Which of 11 crystals that contain aluminium has a Young's modulus of 181 GPa, within 5 GPa? The Young's modulus was calculated for one candidate at a time with PET-OMat-S in UPET 0.3.1. The following table lists the formation energy of each candidate, taken from earlier calculations.

```
candidate	structure	formation energy (eV/atom)
LaAlAu3Si	P2/m	-0.562
YAlInN3	P3m1	-0.760
Al2InBAs4	P3m1	-0.088
Al3Sn	Cmmm	0.146
ScAl5N6	R3	-1.466
TiAlNiCu	P4mm	-0.364
Al8SbP7	Cm	-0.537
Al6CuPt3Ir2	Cmmm	-0.818
Al4SbAsP2	Amm2	-0.420
ScAl6Ga3In2P12	P1	-0.510
AlGa2As3	R3	-0.377
```

Earlier results for crystals that contain aluminium show that those with a higher formation energy mostly have a lower Young's modulus. This tendency guides the choice of the next candidate. For Al2InBAs4, the first candidate, the calculated Young's modulus is 86 GPa. As the result falls short of the target, the search moves to a lower formation energy. The next candidate, YAlInN3 (−0.760 eV/atom), yields 210 GPa. Linear estimate from the last two points: target at a formation energy of about −0.603 eV/atom. Closest remaining candidate: LaAlAu3Si, at −0.562 eV/atom. Result: 102 GPa. The search ends here without a match. Going by the results so far and the rule that guided the search, the wanted crystal should have a formation energy between −0.760 eV/atom and −0.562 eV/atom, but none of the untried candidates falls in that range. The closest result was that of YAlInN3, at 210 GPa.